Target: a surface energy of 2.051 J/m², within 0.080 J/m². The candidates are 14 films with (111) faces. We run PET-OMat-S calculations in UPET 0.3.1, one crystal after another.

For each candidate, the mean nearest-neighbour distance is known from earlier calculations. The table lists these values.

```
candidate   crystal structure    film  mean nearest-neighbour distance (Å)
In2Au(111)       antifluorite   3.8 Å                                2.835
LiZn(111)               Fd-3m  14.0 Å                                2.610
Ti2Ni(111)       antifluorite  13.3 Å                                2.503
ScPd3(111)         Cu3Au type   9.1 Å                                2.750
Co3Mo(111)         Cu3Au type   4.1 Å                                2.392
YPb3(111)          Cu3Au type  17.0 Å                                3.286
Co(111)                   fcc  10.1 Å                                2.451
Cu(111)                   fcc   4.1 Å                                2.545
FePt3(111)         Cu3Au type   4.5 Å                                2.639
Fe(111)                   fcc  11.8 Å                                2.444
Sn(111)                   fcc   8.4 Å                                3.248
HfRh3(111)         Cu3Au type   9.0 Å                                2.704
CeB6(111)               Pm-3m   4.7 Å                                1.787
Ba(111)                   fcc   3.6 Å                                4.522
```

In earlier results for films with (111) faces, candidates whose mean nearest-neighbour distance is larger mostly have a surface energy that is lower. We rely on this when choosing.

1. The search begins with Ti2Ni(111), which gives 1.262 J/m².
2. The result is below the target. The next candidate should have a smaller mean nearest-neighbour distance. We take Co3Mo(111), whose mean nearest-neighbour distance is 2.392 Å, and get 2.279 J/m².
3. Since the value is too high, we look for a larger mean nearest-neighbour distance. Co(111) has 2.451 Å. It gives 2.065 J/m².

This crystal matches the target within the tolerance. The search is done.